The question addressed here was at which biaxial strain in the (0001) plane the band gap of SnSeS (P6_3mc) would equal 1.618 eV to within 0.007 eV. It was answered with B3PW91 calculations in PySCF 2.15.1. Structural relaxation had been carried out beforehand with PBE+D3(BJ), and those structures were used without change. The grid of settings comprised -0.8, 0, +0.8 and +1.6 % only.

A first calculation was made at +0.8 % and gave 1.571 eV. The value was too low. To establish which way to proceed, a second run was carried out at +1.6 %, with the result 1.487 eV. From the last two points, a linear estimate put the target at roughly +0.35 %. The closest setting, 0 %, was used next and gave 1.621 eV. This agreed with the target of 1.618 eV within the tolerance, and no more runs were needed after three runs.